# Finding the pressure that gives Si6SnC7 (R3m) a desired lattice parameter a

The question addressed here is at which pressure the lattice parameter a of Si6SnC7 (R3m) reaches 3.12 Å, within 0.01 Å, and it is answered by PET-OMat-S calculations in UPET. Calculations are available only at 0, 2, 4 and 8 GPa, so the answer can be given only in terms of these settings.

The first run, at 0 GPa, gives 3.16 Å.

The present value is too high. Given that pressure usually shortens the lattice parameters, the appropriate step is towards 2 GPa, and the run at that setting returned 3.15 Å.

A linear estimate based on the last two runs puts the target near 8.0 GPa. Since the closest setting available is 8 GPa, the run is made there, with a result of 3.12 Å.

The result is thus within the tolerance, which concludes the search after three runs.